In this exercise, we look for the biaxial strain in the (0001) plane at which Ga3InTe4 (P3m1) has a strain normal to the plane of -1.2 %, to within 0.1 %. The calculations use PBE+D3(BJ) in VASP. The settings you can choose from are -2, -1, +1 and +2 %, and nothing in between can be run.

We start at -1 % and get 0.6 %. The current value is too high. We know that a crystal that is stretched in a plane usually gets thinner across it. That points to +2 % as the next setting, and it gives -1.2 %. This lies within the tolerance of the target, so no further runs are needed.